Screening crystals that contain aluminium by minimum direct gap

We search 11 crystals that contain aluminium for one with a minimum direct gap of 2.34 eV, within 0.09 eV. Each candidate is calculated in turn with PW91 in GPAW 26.7.0. The structures used here come from an earlier relaxation with PBEsol. For guidance, the table below gives the known mean atomic mass of each candidate.

\begin{tabular}{lrr}
\hline
candidate & structure & mean atomic mass (u) \\
\hline
AlGaInN3 & Cmc2\_1 & 42 \\
Al5InAs6 & Cm & 58 \\
Al2SiO5 & Pnnm & 20 \\
Al3InSn2O8 & Cm & 40 \\
AlGa4P5 & I-4 & 46 \\
AlGa4N5 & I-4 & 38 \\
AlIn3Cd2O8 & R-3m & 52 \\
YSc2AlO6 & P-6m2 & 30 \\
Al2Ga2GeO8 & C2/m & 30 \\
Al3InCd2O8 & Cm & 39 \\
AlGa2InSb4 & Pmm2 & 96 \\
\hline
\end{tabular}

In earlier results for crystals that contain aluminium, a higher mean atomic mass usually came with a smaller minimum direct gap. The search makes use of this.

First we calculate AlGa4P5 and obtain 2.17 eV. That falls short. A crystal with a lower mean atomic mass is next, namely AlGaInN3 at 42 u, giving 1.47 eV. With AlGaInN3, we moved away from the target, which the rule of thumb did not predict. The mean atomic mass alone does not decide the outcome. The search continues. Since the value is too low, we move to YSc2AlO6, which has a lower mean atomic mass (30 u). The result is 3.58 eV. A straight line through the last two results puts the target at a mean atomic mass of about 37 u. Of the crystals left, AlGa4N5 comes nearest, at 38 u, and gives 2.34 eV. The search ends here, since this crystal is the one sought.